The aim is to find, among 12 films that contain iron, one with a density of states near the Fermi level of 0.93 states/eV per atom within 0.03 states/eV per atom. Candidates are calculated one after the other with PBEsol in the unnamed code. The following table gives each candidate with its mean nearest-neighbour distance, taken from earlier calculations.

| candidate | crystal structure | film | mean nearest-neighbour distance (Å) |
|---|---|---|---|
| FeCoB2(100) | I-4m2 | 5.8 Å | 1.910 |
| HfFe6Ge6(10-11) | P6/mmm | 3.8 Å | 2.371 |
| Al5FeCu4(010) | C2/m | 8.0 Å | 2.449 |
| Fe3Ni5Ru2(101) | – | 10 Å, Ru at the surface | 2.466 |
| Fe5Co4Ni(110) | P4/mmm | 7.9 Å | 2.379 |
| BaFe2As2(100) | I4/mmm | 5.9 Å | 2.464 |
| Sr2Fe2Se2OF2(100) | I4/mmm | 6.0 Å | 2.282 |
| Fe2O3(0001) | R-3c | 8.8 Å | 1.834 |
| Fe2Co3NiIr(100) | – | 10 Å, Ir at the surface | 2.434 |
| ThFe2SiC(100) | Cmcm | 7.7 Å | 2.048 |
| BiFeO3(11-20) | R3c | 5.5 Å | 1.927 |
| Fe2CoNi2(110) | I4/mmm | 7.0 Å | 2.425 |

Among films that contain iron, a larger mean nearest-neighbour distance has mostly gone with a higher density of states near the Fermi level in earlier results, and the search uses this as a guide. For the first candidate, Fe3Ni5Ru2(101), the density of states near the Fermi level comes out as 1.22 states/eV per atom. The value is too high, so we turn to ThFe2SiC(100), whose mean nearest-neighbour distance is smaller at 2.048 Å. Its result is 0.85 states/eV per atom. The value is too low, so we turn to Sr2Fe2Se2OF2(100), whose mean nearest-neighbour distance is larger at 2.282 Å. Its result is 0.48 states/eV per atom. Sr2Fe2Se2OF2(100) does not follow the expected trend: its result moved away from the target. Other factors besides the mean nearest-neighbour distance matter, and further candidates are calculated. Being below the target, this calls for a larger mean nearest-neighbour distance. Al5FeCu4(010), at 2.449 Å, gives 0.53 states/eV per atom. This lies below the target. With its larger mean nearest-neighbour distance of 2.464 Å, BaFe2As2(100) is calculated next and gives 0.96 states/eV per atom. This crystal satisfies the tolerance and is the one looked for, and the search concludes after five runs.